I search for the pressure that brings the lattice parameter a of NaInB2C2 (P-3m1) to 2.799 Å ± 0.001 Å, calculating with PBEsol in VASP 6.6.1. I can run calculations only at the following settings: 0, 1.5, 3 and 6 GPa.

Starting at 0 GPa, I get 2.823 Å. Result so far: too high. It is known that pressure usually shortens the lattice parameters, which points to 1.5 GPa. That run gives 2.817 Å. A straight line through the last two runs reaches the target at about 6.0 GPa. The nearest available setting is 6 GPa, which gives 2.799 Å. That is within the tolerance, so the search ends here.

All runs from this brief appear below in the order in which they were made.

| pressure (GPa) | a (Å) |
|---|---|
| 0 | 2.823 |
| 1.5 | 2.817 |
| 6 | 2.799 |